This search looks for the strain along [110] under uniaxial stress that gives HfO2 (P4_2/nmc) a density of 10.29 g/cm³ ± 0.01 g/cm³. The runs are made with PET-OMat-S in UPET. Results can be obtained at -1, 0, +1 and +2 % only.

At 0 %, the first calculation gives 10.36 g/cm³. So far the value is too high. It is known that stretching a crystal usually lowers its density. This points to +2 % as the next setting. The result is 10.23 g/cm³. Joined by a straight line, the last two runs reach the target at about +1.1 %. So the next run is at +1 %, the nearest setting available. It gives 10.29 g/cm³. This meets the target of 10.29 g/cm³. The search took three runs.